### Selecting from crystals that contain scandium by formation energy

The aim is to find, among 11 crystals that contain scandium, a crystal whose formation energy is within 0.030 eV/atom of -0.662 eV/atom. Each candidate is calculated in turn with LDA in ABINIT.

Values of mean nearest-neighbour distance for all candidates, taken from earlier calculations, are as follows.

| candidate | structure | mean nearest-neighbour distance (Å) |
|---|---|---|
| ScAl2In3N6 | P31m | 1.965 |
| ScGa5N6 | P3m1 | 1.942 |
| ScAlO3 | R3c | 1.890 |
| LiSc3Pd4 | Im-3m | 2.742 |
| ScAlIn2N4 | R-3m | 2.182 |
| Li3ScPd4 | Im-3m | 2.593 |
| ScGaIn2N4 | R-3m | 2.206 |
| Sc6InSnC2 | Fm-3m | 2.407 |
| ScInN2 | I-42d | 2.089 |
| ScAl2Ga3N6 | P31m | 1.908 |
| Sc3PbB | Pm-3m | 2.478 |

For crystals that contain scandium, earlier results indicate that the formation energy is mostly higher where the mean nearest-neighbour distance is larger. This guides the choice.

The first candidate, ScAlIn2N4, gives -0.911 eV/atom.

Since the result is too low, we turn to a larger mean nearest-neighbour distance and take ScGaIn2N4 (2.206 Å). It gives -0.651 eV/atom.

This is the crystal sought, and the search ends.